Which of 10 crystals of space group Fm-3m has a linear thermal expansion coefficient at 300 K of 27.9 ×10⁻⁶/K, within 1.0 ×10⁻⁶/K? To find out, we calculate the linear thermal expansion coefficient at 300 K with PET-OMAD-S in UPET, one candidate at a time.

Earlier calculations already give the bulk modulus of each candidate, as listed in the following table.

| candidate | bulk modulus (GPa) |
|---|---|
| Cs2AgSbCl6 | 29.6 |
| WMo3 | 268.8 |
| Ba2NbAlO6 | 164.2 |
| Cs2NaYF6 | 35.7 |
| LaYSn6 | 57.7 |
| Ba2TiSnO6 | 157.6 |
| NbMo3 | 233.5 |
| Sc6InSnB2 | 78.5 |
| Sr6SnPbO2 | 45.8 |
| Cs2NaScF6 | 38.2 |

Among crystals of space group Fm-3m, earlier results show that the linear thermal expansion coefficient at 300 K is mostly smaller when the bulk modulus is higher. This guided which candidate we tried.

We begin the search with WMo3 and obtain a linear thermal expansion coefficient at 300 K of 5.3 ×10⁻⁶/K.

That lies below the target, so we move to Sc6InSnB2, which has a lower bulk modulus of 78.5 GPa. The calculation gives 9.0 ×10⁻⁶/K.

The result is below the target. Following the rule of thumb, we turn to a lower bulk modulus and try Cs2AgSbCl6 (29.6 GPa), which gives 27.9 ×10⁻⁶/K.

With 27.9 ×10⁻⁶/K, Cs2AgSbCl6 is a crystal that meets the target. That took three runs.